# Tuning the density of Zr3TiO8 (P-4m2) by pressure

For Zr3TiO8 (P-4m2), at which pressure does the density come to 5.998 g/cm³ within 0.010 g/cm³? This is settled by PBEsol calculations in VASP 6.6.1. Only 0, 2.5, 5, 7.5 and 10 GPa are on offer as run settings.

The first run, at 0 GPa, gives 5.781 g/cm³.

Current result too low. Physically, pressure raises the density. That points towards 2.5 GPa, which returns 5.858 g/cm³.

The last two runs, joined by a straight line, point to roughly 7.0 GPa. Running at 7.5 GPa, the nearest available, gives 5.999 g/cm³.

This meets the target of 5.998 g/cm³ to within the tolerance, and the search ends.